## Finding the pressure that gives CoNi3Si3Ge (Pm) a chosen lattice parameter c

Which pressure gives CoNi3Si3Ge (Pm) a lattice parameter c of 5.654 Å, within 0.003 Å? To find out, we calculate the lattice parameter c with PBEsol in the unnamed code at several settings. We can carry out runs at 0, 1.5, 3 and 6 GPa and at no other settings.

Starting at 6 GPa, we find 5.622 Å. So far the value is too low. Physics gives a clear hint here: pressure usually shortens the lattice parameters. Following that hint, we move to 1.5 GPa and obtain 5.669 Å. Drawing a straight line through the last two results, we expect the target at roughly 2.9 GPa. We run at 3 GPa, the closest available setting, and obtain 5.653 Å. This meets the tolerance, and no further runs are needed.